## Screening crystals of space group I4/mmm that contain oxygen by bulk modulus

The task is to find, among 10 crystals of space group I4/mmm that contain oxygen, one with a bulk modulus of 92.8 GPa within 4.0 GPa. Each candidate is calculated in turn with PET-OMat-S in UPET 0.3.1. From earlier calculations, the candidates have the mean nearest-neighbour distances shown in the table.

| candidate | mean nearest-neighbour distance (Å) |
|---|---|
| Ba3Pb2O7 | 2.3247 |
| Bi2SeO2 | 2.5363 |
| Ca4P2O | 2.5360 |
| Ca4Bi2O | 2.7277 |
| NbVGa2Pb4O12 | 2.0974 |
| Ag4WO4 | 2.1271 |
| Fe2NiO3 | 2.1392 |
| Ca4As2O | 2.5835 |
| Bi2TeO2 | 2.5828 |
| CrCd2O4 | 2.0077 |

For crystals of space group I4/mmm that contain oxygen, earlier results suggest that a larger mean nearest-neighbour distance mostly comes with a lower bulk modulus. The candidates are picked with this in mind.

For CrCd2O4, the first candidate, the calculation gives 150.0 GPa. Since the value is too high, the search moves to a larger mean nearest-neighbour distance. The choice is Ca4P2O (2.5360 Å), which gives 62.4 GPa. Next comes Ba3Pb2O7, whose mean nearest-neighbour distance of 2.3247 Å is nearest to 2.3527 Å, where a straight line through the last two results reaches the target. It gives 90.4 GPa. The search therefore ends here, after three runs, with the crystal that reaches 92.8 GPa.